Exercise: adjusting the share of Ge replaced by Hf to set the formation energy of Ge3SnO8 (P2)

At what share of Ge replaced by Hf does the formation energy of Ge3SnO8 (P2) reach -1.73 eV/atom, to within 0.07 eV/atom? We answer this with calculations using PBEsol in VASP. Calculations are possible at 0, 33.3, 66.7 and 100 %, but not at any setting in between.

Starting at 100 %, we obtain -3.17 eV/atom.

At the extreme setting the value is too low. With no setting further out to try, the search has to continue on the opposite side, and 33.3 % is the next candidate. Its result is -2.17 eV/atom.

From a straight line through the two most recent points, the target lies near 4 %. At 0 %, the nearest available setting, the result is -1.73 eV/atom.

This result is close enough to the target, so no further runs are needed.